### Identifying a crystal with a prescribed longitudinal speed of sound among crystals that contain zinc

This section searches 9 crystals that contain zinc for one whose longitudinal speed of sound equals 7.6 km/s, allowing a deviation of 0.1 km/s. Each candidate is calculated separately in VASP with PBE.

The volume per atom of each candidate is known from earlier calculations and is listed in the following table.

```json
[
  {"candidate": "Zn5CdSe2S4", "structure": "P3m1", "volume per atom (Å³)": 22.237},
  {"candidate": "ZnCd2Se3", "structure": "P3m1", "volume per atom (Å³)": 27.691},
  {"candidate": "Zn3Te2S", "structure": "I-4m2", "volume per atom (Å³)": 26.188},
  {"candidate": "Mg3ZnO4", "structure": "P4/mmm", "volume per atom (Å³)": 9.747},
  {"candidate": "LuMgZn2", "structure": "Heusler", "volume per atom (Å³)": 19.143},
  {"candidate": "Sc2ZnO4", "structure": "spinel", "volume per atom (Å³)": 12.248},
  {"candidate": "Mg4ZnSe5", "structure": "C2/m", "volume per atom (Å³)": 20.585},
  {"candidate": "Zn3CdSeS3", "structure": "Cm", "volume per atom (Å³)": 22.451},
  {"candidate": "ZnO", "structure": "zinc blende", "volume per atom (Å³)": 12.397}
]
```

Earlier results for crystals that contain zinc show that those with a larger volume per atom mostly have a lower longitudinal speed of sound. This tendency guides the choice of candidates here.

The first candidate is Zn3Te2S, with a longitudinal speed of sound of 4.0 km/s. This value is too low, so a crystal with a smaller volume per atom is considered next: ZnO, whose volume per atom is 12.397 Å³. It gives 5.8 km/s. To raise the result, a candidate with a smaller volume per atom is selected, namely Mg3ZnO4 (9.747 Å³). It yields 8.2 km/s. A straight line through the last two results places the target at a volume per atom of about 10.409 Å³. Of the remaining candidates, Sc2ZnO4 comes nearest, with 12.248 Å³, and it gives 7.6 km/s. With this result, the crystal sought has been found, the target of 7.6 km/s having been met after four runs.